The aim here is a band gap of 2.37 eV for GaAlN2 (P3m1), accurate to 0.01 eV, and the setting to vary is the biaxial strain in the (0001) plane. All runs use PBE in VASP. The calculations are limited to a fixed set of settings, namely -2.4, -1.2, 0, +1.2 and +2.4 %, and no values in between are available.

The first calculation is done at -2.4 %. It gives 2.62 eV. With the first run at one end of the range and its value too high, there is only one direction left to search. -1.2 % comes next and yields 2.60 eV. We are closer, though not yet there. Continuing to 0 %, we find 2.56 eV. The last step went the right way but not far enough, so we go on to +2.4 %. This gives 2.37 eV. With this the target of 2.37 eV is reached within the tolerance, and the search ends after four runs.